### Search among crystals of space group Pm that contain nitrogen for a given band gap

Which of 12 crystals of space group Pm that contain nitrogen has a band gap of 2.28 eV, within 0.10 eV? The band gap is calculated with TPSS in VASP, one candidate at a time. Structural relaxation preceded these calculations and used PBEsol.

The table lists the known mean atomic mass of every candidate.

\begin{tabular}{lr}
\hline
candidate & mean atomic mass (u) \\
\hline
Si3Ge3N8 & 29.6 \\
HfSi4GeN8 & 34.0 \\
YAl3Ga3InN8 & 37.9 \\
Si2Ge3SnN8 & 36.1 \\
Y3Sc6GaN10 & 37.3 \\
Si4GeSnN8 & 29.7 \\
YSc6Ga3N10 & 35.4 \\
Y2GaBN4 & 39.3 \\
AlGaAsN & 46.4 \\
Y2Al3Ga3N8 & 36.2 \\
La4HN3F2 & 63.7 \\
Al3Ga3In2N8 & 39.5 \\
\hline
\end{tabular}

For crystals of space group Pm that contain nitrogen, earlier results link a higher mean atomic mass to a smaller band gap in most cases. The choice of the next candidate follows this trend. Starting with Y3Sc6GaN10, the result is 0.32 eV. The value is too low. With a lower mean atomic mass of 29.6 u, Si3Ge3N8 is next and gives 3.47 eV. The last two results, joined by a straight line, call for a mean atomic mass near 32.5 u. Among those left, HfSi4GeN8 (34.0 u) is closest. It gives 2.90 eV. Since the value lies above the target, Si2Ge3SnN8 is chosen next for its higher mean atomic mass of 36.1 u. It yields 2.25 eV. The result lies within the tolerance, so this crystal is the one sought. The search took four runs.